Take Fe2Ni8PdPt (Pm). Which strain along [001] under uniaxial stress gives it a density of 10.37 g/cm³, to within 0.01 g/cm³? We'll find out by running PBE in VASP. Runs are possible at -4.5, -3, -1.5 and 0 %. That's the full list.

At 0 %, the result is 10.26 g/cm³. That's our starting point. Right now we are too low. Here is the physics: stretching a crystal usually lowers its density. That points to -3 %. The result is 10.34 g/cm³. Draw a straight line through the last two runs. It hits the target at about -4.1 %. The nearest setting we can use is -4.5 %. There we get 10.37 g/cm³. That is within the tolerance. We stop here.